### Finding the share of Ga replaced by B that gives GaAs (zinc blende) a chosen bulk modulus

At which share of Ga replaced by B does the bulk modulus of GaAs (zinc blende) reach 68 GPa, within 2 GPa? Calculations with PET-OMAD-S in UPET answer this. Calculations are available only at 0, 25, 50, 75 and 100 %.

The search starts at 25 %, which gives 75 GPa.

Too high, but a single run gives no direction. A second run at 75 % gives 111 GPa.

Reversing direction, a run at 0 % gives 64 GPa.

The target of 68 GPa falls between the results for the adjacent settings 0 % and 25 %, and neither is within the tolerance. Interpolation gives about 9 %. Of the settings available, 0 % is closest, with 64 GPa.